# Selection from crystals of space group Pm-3n by density

The question was which of 17 crystals of space group Pm-3n has a density of 3.9 g/cm³, within 0.6 g/cm³. The density was calculated with PBE in the unnamed code, for one candidate at a time. For each candidate, the mean atomic mass, which was known beforehand, is given in the following table.

\begin{tabular}{lr}
\hline
candidate & mean atomic mass (u) \\
\hline
Br & 79.9 \\
Pt & 195.1 \\
Na & 23.0 \\
TaSi3 & 66.3 \\
Tl & 204.4 \\
P & 31.0 \\
Fe & 55.8 \\
Ba & 137.3 \\
Ga & 69.7 \\
Ge & 72.6 \\
LiCl & 21.2 \\
Ca & 40.1 \\
Mo & 96.0 \\
W3B & 140.6 \\
Ta & 180.9 \\
Sb & 121.8 \\
SiC & 20.0 \\
\hline
\end{tabular}

The candidates were chosen with the help of earlier results for crystals of space group Pm-3n, in which a higher mean atomic mass mostly goes together with a higher density.

A value of 7.3 g/cm³ was obtained for TaSi3, the first candidate.

The result exceeded the target, and P, whose mean atomic mass was 31.0 u, was chosen for its lower mean atomic mass. It gave 3.5 g/cm³.

With this value the target of 3.9 g/cm³ is reached within the tolerance, and this crystal was taken as the answer after two runs.